## Searching crystals of two elements for a target melting point

Which of 11 crystals of two elements has a melting point of 974.92 K, to within 60.00 K? We calculate the melting point one candidate at a time with PBEsol in VASP. Melting was simulated with a machine-learned potential, and the result corrected to PBEsol. The table below lists the formation energy of each candidate, taken from earlier calculations.

| candidate | formation energy (eV/atom) |
|---|---|
| YAl2 (cubic Laves) | −0.551 |
| RhPb2 (I4/mcm) | −0.086 |
| BaTe (rock salt) | −1.792 |
| YHg (CsCl type) | −0.615 |
| HfAu2 (I4/mmm) | −0.626 |
| YS (rock salt) | −2.144 |
| TaRh3 (Cu3Au type) | −0.620 |
| Ga2Au (antifluorite) | −0.250 |
| Pt3Sn (Cu3Au type) | −0.403 |
| PtSb (NiAs type) | −0.423 |
| CaZn5 (P6/mmm) | −0.230 |

The choice is guided by a trend seen in earlier results for crystals of two elements: a higher formation energy mostly means a lower melting point. The first candidate is YS, and its melting point comes out as 2542.32 K. Too high, so we pick a higher formation energy. For PtSb, with −0.423 eV/atom, we get 1212.15 K. From the last two results, a linear estimate suggests a formation energy of about −0.116 eV/atom. We take RhPb2, the nearest remaining crystal at −0.086 eV/atom, and get 944.91 K. So this is the crystal that matches the target of 974.92 K, and the search ends.